The goal is a mean nearest-neighbour distance of 2.020 Å, with a tolerance of 0.040 Å, among 11 crystals of space group P-3m1. We work through them one by one with PBEsol calculations in VASP 6.6.1.

Here's the mean atomic mass of each candidate, known before we start.

| candidate | mean atomic mass (u) |
|---|---|
| Gd2CF2 | 72.90 |
| LiCdB2 | 35.24 |
| W2Mo | 154.54 |
| TiNb2C3 | 44.95 |
| YScAl2O6 | 28.38 |
| MnFe2 | 55.54 |
| InAu3Bi4 | 192.71 |
| YBiO3 | 69.18 |
| Hf2TiC2N | 73.81 |
| ZnPb2Te2S | 127.84 |
| NaLiB2C2 | 12.60 |

The choice is guided by earlier results for crystals of space group P-3m1, in which a higher mean atomic mass mostly came with a larger mean nearest-neighbour distance.

We start with MnFe2, and its mean nearest-neighbour distance comes out at 2.382 Å.

Too high. We go to a lower mean atomic mass and take NaLiB2C2, whose mean atomic mass is 12.60 u. That gives 1.899 Å.

Fitting a straight line through the last two results gives a mean atomic mass near 23.36 u. We pick YScAl2O6, at 28.38 u, the nearest one left, and get 1.921 Å.

Too low. We go to a higher mean atomic mass and take TiNb2C3, whose mean atomic mass is 44.95 u. That gives 2.194 Å.

The linear estimate says a mean atomic mass of about 34.39 u. The best match left is LiCdB2, with 35.24 u, and it comes out at 2.009 Å.

This is close enough to the target of 2.020 Å, so the search can stop with this crystal.